**Minimum direct gap among crystals that contain lithium**

Out of 8 crystals that contain lithium, we want the one with a minimum direct gap of 4.6 eV, within 0.1 eV. Calculations use PBE in FLEUR MaX-R8.1 and treat one candidate at a time. The crystal structures had been relaxed with PBEsol before these calculations. The following table gives the known mean atomic mass of each candidate.

```
candidate           mean atomic mass (u)
Li4AgF5 (I4/mmm)                   23.06
NaLiNb2O6 (R3)                     31.17
BaLi2S2 (P-3m1)                    43.07
LiHF2 (R-3m)                       11.49
LiNbO3 (C2/m)                      29.57
LiTaO3 (R3c)                       47.18
Li2TiF6 (P4_2/mnm)                 19.53
LiZnAgS2 (I-4m2)                   48.86
```

In earlier work on crystals that contain lithium, crystals with a higher mean atomic mass mostly had a smaller minimum direct gap. We rely on this trend, within crystals that contain lithium, to pick the next candidate.

1. We start with LiNbO3 and obtain 3.8 eV.
2. The result is below target, so Li4AgF5, with a lower mean atomic mass of 23.06 u, is next. It gives 2.7 eV.
3. Here the trend breaks down: Li4AgF5 ends up further from the target. We keep in mind that the mean atomic mass is only a rough guide and continue. With the value too low, the next choice is LiHF2, which has a lower mean atomic mass of 11.49 u and gives 8.5 eV.
4. Fitting a straight line to the last two results points to a mean atomic mass of about 19.27 u. The nearest candidate left is Li2TiF6 with 19.53 u, and we find 4.6 eV.

We have found the crystal we were looking for, after four runs.